The question was which of these 10 crystals that contain magnesium reaches a band gap of 4.346 eV, give or take 0.200 eV. I worked through them one by one with DSH in VASP 6.6.1. Before these calculations I had relaxed the crystal structures with r2SCAN. The table below gives the mean atomic mass of each candidate, known before the search.

```
candidate  structure  mean atomic mass (u)
MgO        rock salt                 20.15
MgSiP2         I-42d                 28.58
Mg2TeSe        I-42d                 63.80
MgZnTeSe          Cc                 74.06
MgZn2O3         P3m1                 33.84
MgZnS2           R3m                 38.45
Mg5Se4S         Immm                 46.95
MgSO4           Cmcm                 20.06
MgZnTe2          R3m                 86.22
MgZnSe2          R3m                 61.91
```

For crystals that contain magnesium, previous results suggest that a higher mean atomic mass tends to mean a smaller band gap, and I picked candidates accordingly.

1. I began with MgZnTe2 and found a band gap of 2.665 eV.
2. That was too low. I tried Mg2TeSe next, with a mean atomic mass of 63.80 u, which is lower, and found 3.862 eV.
3. Following a straight line through the last two results, the target lies at a mean atomic mass of about 54.73 u. The nearest crystal left is MgZnSe2 (61.91 u), and its result was 3.342 eV.
4. This didn't follow the rule: MgZnSe2 took me further from the target. Evidently mean atomic mass doesn't decide everything, so I continued. As the last result was too low, the search moved to a lower mean atomic mass and took Mg5Se4S (46.95 u), giving 3.072 eV.
5. With Mg5Se4S I ended up further from the target, which the rule of thumb didn't predict. Other factors besides mean atomic mass must matter. I kept going. As the last result was too low, the search moved to a lower mean atomic mass and took MgZn2O3 (33.84 u), giving 4.454 eV.

That makes this the crystal I was after, matching 4.346 eV closely enough.